Here the target is a Fermi velocity of 4.347 ×10⁵ m/s, within 0.200 ×10⁵ m/s. There are 9 crystals of space group Pmmm that contain copper to choose from. We work through them one at a time with PBE in CP2K.

We start from known values. Earlier calculations give the volume per atom listed here for each candidate.

```
candidate  volume per atom (Å³)
TiCoCuPt                  13.29
AlCuAg                    18.46
InCuAgPt                  16.67
AlCoCu                    14.32
AlCuIr                    16.61
AlCuRh                    16.41
AlNiCu                    14.55
NiCuAgPt                  14.04
CuPt3                     14.93
```

We use a rule from earlier results for crystals of space group Pmmm that contain copper. A larger volume per atom usually comes with a higher Fermi velocity. This guides the choice. AlNiCu comes first. Its Fermi velocity is 6.118 ×10⁵ m/s. The result is above the target. We move to TiCoCuPt, with a smaller volume per atom of 13.29 Å³. Its result is 3.356 ×10⁵ m/s. A straight line through the last two results puts the target at a volume per atom of about 13.74 Å³. Of the candidates left, NiCuAgPt comes nearest, at 14.04 Å³, and it gave 3.762 ×10⁵ m/s. This is below the target. Next comes AlCoCu, whose volume per atom is larger: 14.32 Å³. It gives 4.482 ×10⁵ m/s. That matches 4.347 ×10⁵ m/s. The search ends after four runs.